# Adjusting biaxial strain in the (001) plane to reach a target band gap in Al2GaInN4 (Pm)

At which biaxial strain in the (001) plane does Al2GaInN4 (Pm) have a band gap of 1.51 eV, to within 0.01 eV? Calculations with PBE in VASP are used to answer this. At present, the calculations can be carried out at -1, 0, +1 and +2 % only.

A first run at 0 % comes out at 1.58 eV. Next comes -1 %, because the value is too high and one run alone does not tell which way to go. This gives 1.60 eV. That step went the wrong way, so the next run is at +1 %, on the other side. It gives 1.55 eV. A straight line through the last two runs reaches the target at about +2.6 %. The nearest available setting is +2 %, which gives 1.51 eV. With this result inside the tolerance, no further runs are needed.